## Finding the pressure at which Ti2SiGe (Pmmm) has a given mean nearest-neighbour distance

Exercise: at which pressure does the mean nearest-neighbour distance of Ti2SiGe (Pmmm) reach 2.617 Å, within 0.003 Å? We answer this with calculations using PET-MAD-S 1.6 in UPET 0.3.1. Calculations are available only at 0, 5, 10 and 15 GPa.

We start at 15 GPa. The result is 2.557 Å. The value so far is too low. We know that pressure usually brings the atoms closer together. So the next setting is 10 GPa, on the side this points to. It gives 2.575 Å. The last two runs define a straight line. On it, the target lies at roughly −1.7 GPa. The closest setting we can use is 0 GPa, which gives 2.618 Å. That is within the tolerance, and no further run is needed.